# Searching crystals that contain indium for a target band gap

Which of 13 crystals that contain indium has a band gap of 1.50 eV, within 0.10 eV? You calculate the band gap for one candidate at a time with r2SCAN in VASP 6.6.1. The structures come from an earlier relaxation with PBE, not with the method used here.

The table below lists the mean atomic mass of every candidate, which is already known.

| candidate | structure | mean atomic mass (u) |
|---|---|---|
| Ba2In2O5 | Ima2 | 64.92 |
| CaZrIn10Rh2 | Pmmm | 106.09 |
| ScZn2Al2InO8 | Pm | 33.75 |
| AlGa2InSe6 | Cm | 75.51 |
| AlInNiCu | I4/mmm | 66.01 |
| InAlN2 | Cm | 42.45 |
| AlInO3 | R3c | 37.96 |
| Mn4AlInC2 | P-6m2 | 48.20 |
| InAu | P3m1 | 155.89 |
| ScIn3N4 | Pm-3m | 55.68 |
| Al4In4Sb4AsP3 | R3m | 76.38 |
| InNiAu | P6_3/mmc | 123.49 |
| Al2Ga3In3Sb8 | P3m1 | 98.85 |

For crystals that contain indium, previous calculations show that mean atomic mass and band gap mostly move in opposite directions. A higher mean atomic mass thus points to a smaller band gap, and we choose accordingly.

First you compute Al4In4Sb4AsP3 and get 0.36 eV. Since the value falls short of the target, AlInO3 comes next, with a lower mean atomic mass of 37.96 u. It gives 2.89 eV. A straight line through the two latest results reaches the target at a mean atomic mass of about 59.07 u. The best match left is ScIn3N4 (55.68 u), and it yields 0.43 eV. A straight line through the last two results puts the target at a mean atomic mass of about 47.97 u. Of the candidates left, Mn4AlInC2 comes nearest with 48.20 u, and it gives 0.00 eV. The rule of thumb fails for Mn4AlInC2, whose result lies further from the target. Other factors besides the mean atomic mass matter, and the search continues. To raise the value, you take InAlN2, with a lower mean atomic mass (42.45 u), and obtain 1.52 eV. The value is close enough to 1.50 eV, so this crystal is the answer.